# Which of the crystals that contain zinc meets a set formation energy

This search looked for a formation energy of -2.3464 eV/atom, within 0.0600 eV/atom, among 11 crystals that contain zinc. The formation energy was computed candidate by candidate with PBEsol in Quantum ESPRESSO. The table below gives the known mean atomic mass of every candidate.

| candidate | structure | mean atomic mass (u) |
|---|---|---|
| ZnPb3Se2S2 | Cm | 113.6 |
| ZnSnO3 | R3c | 46.4 |
| ZnNiRu2 | P4/mmm | 81.6 |
| Mg5Zn2O7 | Immm | 26.0 |
| Hf2ZnPd | P4/mmm | 132.2 |
| Zn3AgSbO6 | R-3c | 47.4 |
| ZnHgS2 | P3m1 | 82.5 |
| Sc2ZnCuSi4 | P-4m2 | 41.4 |
| Ti3Zn | Pmm2 | 52.2 |
| ZnCd3Te2Se2 | Pm | 102.0 |
| ZrZnSeO2 | P4/mmm | 53.5 |

Earlier data on crystals that contain zinc linked a higher mean atomic mass with a higher formation energy in most cases. This relation, limited to crystals that contain zinc, directed the search. The first calculation, for ZnNiRu2, returned 0.2053 eV/atom. Too high. A lower mean atomic mass was sought, and Mg5Zn2O7, at 26.0 u, gave -2.3839 eV/atom. This was the crystal sought, and the search for -2.3464 eV/atom ended after two runs.